## BaSrZr2O6 (Fm-3m): minimum direct gap against shear strain between [110] and [001]

Question: at which shear strain between [110] and [001] does the minimum direct gap of BaSrZr2O6 (Fm-3m) reach 3.120 eV, within 0.008 eV? Calculations with LDA in VASP answer it. The geometries used here were relaxed with PBEsol beforehand. The only available settings are 0, +1.12, +2.25 and +3.38 %.

A first run at 0 % yields 3.170 eV.

Because the first run already sits at the end of the available range and its result is too high, the search continues on the one remaining side with +1.12 %, which yields 3.122 eV. This is within tolerance of the target, so the search ends.